At what biaxial strain in the (0001) plane does the density of ZrSiC2 (P3m1) reach 4.59 g/cm³, within 0.01 g/cm³? Calculations with PBEsol in Quantum ESPRESSO answer the question. Runs were possible at a fixed set of values, namely -4.5, -3, -1.5 and 0 %.

We start at −3 %. The result is 4.67 g/cm³. A known effect guides the next step: stretching a crystal usually lowers its density. The value so far is too high. So the search moves to −1.5 %. That run gives 4.59 g/cm³. This result is close enough to the target of 4.59 g/cm³. The search is over after two runs.